### On the strain along [1-100] under uniaxial stress at which YSc3Ga3In2N9 (P31m) attains a set minimum direct gap

The strain along [1-100] under uniaxial stress is to be found at which YSc3Ga3In2N9 (P31m) has a minimum direct gap of 1.995 eV, within 0.002 eV. Calculations are done with PBEsol in Quantum ESPRESSO 7.5. Only the settings -3, -2, -1 and 0 % can be used for runs.

The search begins at -3 %, which gives 1.855 eV. The result from the first run, made at one end of the settings, is too low. The search is thus confined to one side, and -2 % follows. The value obtained is 1.930 eV.

A straight line through the last two runs reaches the target at about -1.1 %. The nearest available setting, -1 %, gives 1.994 eV. The target of 1.995 eV is met within the tolerance. The search is complete after three runs.